The task is to pick out, from 10 crystals that contain selenium, a crystal whose minimum direct gap is 0.62 eV within 0.04 eV. Candidates are run one after another with sX-LDA in VASP 6.6.1. Geometries: taken from a prior relaxation with r2SCAN. Known mean atomic mass for all candidates:

\begin{tabular}{lrr}
\hline
candidate & structure & mean atomic mass (u) \\
\hline
Ga2Se3 & Cc & 75.27 \\
Cd2Pb2Te3Se & P3m1 & 137.62 \\
Zn5Se4S & R3m & 67.48 \\
RuPSe & P2\_1/c & 70.34 \\
Zn3TeSeS & Imm2 & 72.46 \\
Cd2HgSe3 & P3m1 & 110.39 \\
Zn2Cd2Te3Se & P3m1 & 102.17 \\
In4Cu4Se7S & Imm2 & 81.15 \\
Cd3TeSeS & Imm2 & 95.98 \\
Zn3CdSe4 & Pmm2 & 78.05 \\
\hline
\end{tabular}

Earlier results for crystals that contain selenium show that those with a higher mean atomic mass mostly have a smaller minimum direct gap. Used this to choose the next candidate.

1. Run 1: Zn3TeSeS, with a minimum direct gap of 1.85 eV.
2. Going to a higher mean atomic mass because the value is too high: Cd2HgSe3, mean atomic mass 110.39 u, result 0.62 eV.

Match found: this is the crystal that was looked for. Search closed.